## Which pressure gives Si7Ge3Sn4 (R3m) the wanted mean nearest-neighbour distance

For Si7Ge3Sn4 (R3m), the pressure is varied until the mean nearest-neighbour distance reaches 2.4388 Å, within 0.0020 Å. Each value comes from PBEsol in SIESTA 5.4.2. The calculations can be run at 0, 1.5, 3 and 4.5 GPa and at no other settings.

We start at 0 GPa and obtain 2.4831 Å. The value so far is too high. Since pressure usually brings the atoms closer together, the next setting is 3 GPa, which gives 2.4524 Å. A straight line through the last two runs reaches the target at about 4.3 GPa. The nearest available setting is 4.5 GPa, which gives 2.4391 Å. With this result inside the tolerance, the search is complete.

For reference, the runs described above are listed here in order of execution.

```
pressure (GPa)  mean nearest-neighbour distance (Å)
0                                            2.4831
3                                            2.4524
4.5                                          2.4391
```